We ask at which biaxial strain in the (001) plane the minimum direct gap of TiO2 (I4_1/amd) reaches 3.838 eV, within 0.009 eV, and answer with HSE06 calculations in VASP. The structures come from a prior relaxation with PBEsol. Runs are available at -1.6, -0.8, 0, +0.8 and +1.6 % and at no other setting.

The search begins at -1.6 %, which gives 4.049 eV. The opening run at the edge of the range returns a value above the target. That leaves settings on one side only, and 0 % comes next, with a result of 3.911 eV. From the last two runs, a linear estimate puts the target at about +0.85 %. The run at +0.8 %, the nearest available setting, returns 3.857 eV. The last step goes the right way but not far enough, so we continue to +1.6 %. It gives 3.812 eV. Between +0.8 % and +1.6 %, two adjacent settings, the result passes through 3.838 eV. Neither setting comes within the tolerance, and the search ends here. +0.8 % lies closest with 3.857 eV. A straight line through both results meets the target at about +1.14 %.

We collect all runs in the following table, in the order in which they are made.

| strain (%) | minimum direct gap (eV) |
|---|---|
| -1.6 | 4.049 |
| 0 | 3.911 |
| 0.8 | 3.857 |
| 1.6 | 3.812 |